**A hunt through crystals of space group P-4m2 for a given density of states near the Fermi level**

Which of 10 crystals of space group P-4m2 has a density of states near the Fermi level of 1.147 states/eV per atom, within 0.030 states/eV per atom? We calculate the density of states near the Fermi level of one candidate at a time with PBEsol in the unnamed code.

The table below shows the volume per atom of every candidate, taken from earlier calculations.

| candidate | volume per atom (Å³) |
|---|---|
| Zr2CuAuSi4 | 15.859 |
| Pt2WMo5 | 15.266 |
| TiTlCuN2 | 16.077 |
| La2AgAuSb4 | 25.372 |
| In2Au2SnSb | 24.384 |
| La2InNiSb4 | 25.169 |
| FeNi3Pd3Pt | 12.807 |
| In2Cu2SnSb | 21.389 |
| In2Ag2SnSb | 24.450 |
| FeNi3PtIr3 | 12.510 |

Earlier results for crystals of space group P-4m2 show that those with a larger volume per atom mostly have a lower density of states near the Fermi level. This trend guides the choice of candidates.

The first candidate is In2Ag2SnSb, and its density of states near the Fermi level comes out at 0.379 states/eV per atom.

To raise the value, we try FeNi3Pd3Pt, with a volume per atom of 12.807 Å³, which is smaller. It returns 1.066 states/eV per atom.

That is too low, so we pick a crystal with a smaller volume per atom: FeNi3PtIr3, with 12.510 Å³. It gives 1.153 states/eV per atom.

The result meets the target of 1.147 states/eV per atom, so this crystal is the answer.